Target: a density of 6.481 g/cm³ (tolerance 0.010 g/cm³) for SrRuO3 (cubic perovskite), adjusted through the pressure. Method: PET-OMat-S, UPET. Within this data set, the setting takes the values 0, 2.5, 5 and 7.5 GPa only.

At 0 GPa, the first calculation yields 6.283 g/cm³. Because pressure raises the density and the present value is too low, setting 2.5 GPa was taken next. It gave 6.385 g/cm³. A linear estimate based on the last two runs gives about 4.9 GPa. Of the available settings, 5 GPa is closest. It yields 6.482 g/cm³. This meets the target within the tolerance, so the search terminates.